# Picking one of the crystals that contain chlorine by its formation energy

Here we ask which of 11 crystals that contain chlorine comes within 0.04 eV/atom of a formation energy of −1.38 eV/atom. Calculations with PBE+D3 in VASP 6.6.1 are run for one candidate after another. The table below gives the mean nearest-neighbour distance for each candidate, taken from earlier calculations.

```
candidate	mean nearest-neighbour distance (Å)
CsHgCl3 (cubic perovskite)	2.91
Zn2PCl (P3m1)	2.34
Cd3Br2Cl2F2 (Fmmm)	2.40
SnH5CN2Cl3 (Amm2)	1.56
CsPbCl3 (cubic perovskite)	3.07
Cs2Sn2Br3Cl3 (P-4m2)	3.07
CsCuCl3 (cubic perovskite)	2.69
CsCaCl3 (cubic perovskite)	2.94
Cd3Cl4F2 (I4/mmm)	2.36
Cs2Sn2Br3Cl3 (P4mm)	3.05
Cs2Sn2Br3Cl3 (Pmmm)	3.06
```

We can use what earlier results tell us about crystals that contain chlorine. In these, the ones with a larger mean nearest-neighbour distance mostly have a lower formation energy, and this steers the search.

Starting with SnH5CN2Cl3, we find a formation energy of −0.61 eV/atom.

We are too high, which points to a crystal with a larger mean nearest-neighbour distance. With 2.36 Å, Cd3Cl4F2 fits, and it gives −1.35 eV/atom.

This is the crystal that meets the target, found after two runs.